This section searches 13 crystals that contain tungsten for a density of states near the Fermi level of 0.976 states/eV per atom within 0.040 states/eV per atom, calculating one candidate at a time with PBEsol in the unnamed plane-wave code.

Values of the volume per atom are available for every candidate from prior calculations. They are given in the table.

| candidate | volume per atom (Å³) |
|---|---|
| TaW2Mo (P4mm) | 16.00 |
| Ta3W (Fm-3m) | 17.05 |
| TaW (Fd-3m) | 16.48 |
| W3Mo2C5 (P-6m2) | 10.24 |
| TaWSi4 (Cmmm) | 13.85 |
| RuW2MoC4 (Pmm2) | 10.07 |
| TaWCN (P3m1) | 10.51 |
| Al6CuW (P4/mmm) | 14.85 |
| HfTaWC3 (Imm2) | 11.02 |
| WMoSi4 (P4/mmm) | 13.31 |
| Ru6WMo (P-6m2) | 13.83 |
| CoW7 (C2/m) | 15.17 |
| W2MoSi4Ge2 (Cm) | 13.84 |

Within crystals that contain tungsten, those with a larger volume per atom have in earlier results mostly shown a higher density of states near the Fermi level. The next candidate is chosen with this in mind.

W3Mo2C5 is calculated first and gives 0.178 states/eV per atom.

The result falls short of the target. The next candidate is therefore TaW2Mo, whose volume per atom is larger at 16.00 Å³. Its result is 0.421 states/eV per atom.

The value lies below the target. Choosing a larger volume per atom, the next candidate is Ta3W at 17.05 Å³, giving 1.014 states/eV per atom.

The crystal sought has thereby been found, after three runs in total.